Target: band gap of NaLiNb2O6 (R3) equal to 3.05 eV within 0.01 eV, varying biaxial strain in the (0001) plane. Method PBEsol, code VASP 6.6.1. There are no runs outside 0, +1.2, +2.4 and +3.6 %, so intermediate settings cannot be checked.

I began at 0 % and got 3.13 eV. Too high at the extreme setting means the remaining settings are all on one side. The next run uses +1.2 % and returns 3.08 eV. From a linear estimate the target lies at about +1.9 %, so next is +2.4 %, the closest available. It gives 3.03 eV. The search ends without a setting inside the tolerance. 3.05 eV lies between the results of the neighbouring settings +1.2 % and +2.4 %. Of the two, +2.4 % is closer, with 3.03 eV. Drawing a straight line between both results gives about +1.9 % at the target.